**A target band gap and where to find it among crystals of three elements**

We want a crystal with a band gap of 4.6 eV, give or take 0.2 eV, from a set of 11 crystals of three elements. Each candidate gets its own HSE06@PBE calculation in GPAW. The structures come from an earlier relaxation with LDA. The mean atomic mass of every candidate is already known and listed below.

| candidate | structure | mean atomic mass (u) |
|---|---|---|
| MgPbSe2 | P3m1 | 97.36 |
| B3SbAs2 | Imm2 | 50.67 |
| LaAlO3 | cubic perovskite | 42.78 |
| Zn8SeS7 | P3m1 | 51.65 |
| SrMgO2 | R-3m | 35.98 |
| Al2GaN3 | P6_3mc | 27.62 |
| Y3C2Br | P-3m1 | 61.77 |
| ZrHf3S8 | C2/m | 73.60 |
| Ta2Zn4O9 | P-3c1 | 51.16 |
| Li5AgCl6 | C2/m | 29.61 |
| Hg4PbSe5 | Imm2 | 140.44 |

In earlier results for crystals of three elements, the band gap was mostly smaller where the mean atomic mass was higher. This helps decide which candidate to try. We start with B3SbAs2 and get 1.4 eV. The result is too low. We move to Al2GaN3, whose mean atomic mass is lower at 27.62 u, and get 4.7 eV. That matches 4.6 eV within the tolerance, so this is our crystal.